## Which share of Se replaced by S gives TaNbTe2Se2 (single layer) the right lattice parameter b

Here we're looking for the share of Se replaced by S that gives TaNbTe2Se2 (single layer) a lattice parameter b of 5.9819 Å, within 0.0060 Å. The calculations are done with PET-OMAD-S in UPET. The runs are limited to 0, 25, 50, 75 and 100 %, with nothing in between.

At 25 %, the result is 6.0440 Å.

That's too high, and from one run we can't tell which way to go, so we try 75 %. It gives 5.9804 Å.

That lands inside the tolerance around the target of 5.9819 Å, so we stop.

Between the runs, exactly 5.9819 Å would fall at approximately 73.8 %, by interpolation.